### Matching a prescribed effective electron mass within crystals that contain oxygen

Calculations with LDA in SIESTA 5.4.2, carried out for one candidate at a time, are used to find which of 10 crystals that contain oxygen has an effective electron mass of 0.419 mₑ within 0.010 mₑ.

The table below lists the minimum direct gap of each candidate, taken from earlier calculations.

```json
[
  {"candidate": "ZnSnO3 (R32)", "minimum direct gap (eV)": 1.273},
  {"candidate": "SnSiO4 (Cmmm)", "minimum direct gap (eV)": 1.961},
  {"candidate": "TaAsO4 (Cmmm)", "minimum direct gap (eV)": 1.057},
  {"candidate": "MgSn5O6 (P4mm)", "minimum direct gap (eV)": 1.374},
  {"candidate": "Li2SiO3 (Cmc2_1)", "minimum direct gap (eV)": 5.788},
  {"candidate": "YSc2InO6 (Cm)", "minimum direct gap (eV)": 3.345},
  {"candidate": "PbZrO3 (P4mm)", "minimum direct gap (eV)": 2.501},
  {"candidate": "MgSi2O4 (Imma)", "minimum direct gap (eV)": 1.934},
  {"candidate": "TaNbAg2O6 (R3)", "minimum direct gap (eV)": 1.468},
  {"candidate": "BaCaZr2O6 (I-42m)", "minimum direct gap (eV)": 3.712}
]
```

In earlier work on crystals that contain oxygen, crystals with a larger minimum direct gap were mostly found to have a larger effective electron mass. The search uses this tendency to select candidates.

The initial calculation, for SnSiO4, yields 0.274 mₑ. The value lies below the target. The search therefore moves to YSc2InO6, with a larger minimum direct gap of 3.345 eV, and obtains 0.561 mₑ. Following a straight line through the two most recent results leads to a minimum direct gap near 2.660 eV. The next candidate is therefore PbZrO3, at 2.501 eV, giving 0.310 mₑ. The search ended without a match. The results so far and the rule that guided the search place the wanted crystal at a minimum direct gap between 2.501 eV and 3.345 eV, but none of the untried candidates lies in that range. The closest result was that of PbZrO3, at 0.310 mₑ.